InN (zinc blende): finding the share of In replaced by Al that gives a chosen Debye temperature

Goal: find the share of In replaced by Al at which InN (zinc blende) has a Debye temperature of 716 K (±30 K). All runs used r2SCAN in the unnamed plane-wave code. Runs are only available at 25, 50, 75 and 100 %.

I started at 25 % and got 455 K. 75 % comes next, because the first run sat at the limit of the settings and fell short, leaving only one side. It gives 706 K. That is close enough, so the search stops after two runs.